### Finding the pressure that gives PbTiO3 (cubic perovskite) a chosen volume per atom

For PbTiO3 (cubic perovskite), the question is at which pressure the volume per atom reaches 11.49 Å³, within 0.03 Å³. Calculations with PBEsol in the unnamed code answer it one run at a time. The calculations can only be carried out at a fixed set of settings, namely 0, 2.5, 5, 7.5 and 10 GPa.

A first calculation at 0 GPa yields 12.04 Å³. It is known that pressure lowers the volume per atom. Because the result obtained so far is too high, the next run uses 5 GPa, and it yields 11.75 Å³. Following a straight line through the latest two runs leads to roughly 9.5 GPa. At 10 GPa, the closest setting, the value is 11.49 Å³. The target of 11.49 Å³ has now been reached closely enough, and the search finishes after three runs.